Search among 11 crystals of space group P2/m for a volume per atom of 9.7 Å³, within 0.7 Å³. Each candidate is calculated separately with PET-OMAD-S, using UPET. The mean atomic mass is already known for each candidate and is listed below.

```
candidate,mean atomic mass (u)
ScAlN2,25
Ag3AuSn4,124
MgGaTe2I,95
HfTi7N8,39
AgMo3,99
LaAlAu3Sn,146
Ge8Se5S3,67
WMo,140
NbW2MoSi8,65
Zr2TaNbSi4,71
TiZnTe4,104
```

Among crystals of space group P2/m, a higher mean atomic mass has mostly gone with a larger volume per atom in earlier results. The search uses this as a guide.

The search begins with TiZnTe4, which gives 26.8 Å³. Too high. Next is a crystal with a lower mean atomic mass, namely HfTi7N8 (39 u), which gives 9.6 Å³. The tolerance is met, and the search ends with this crystal.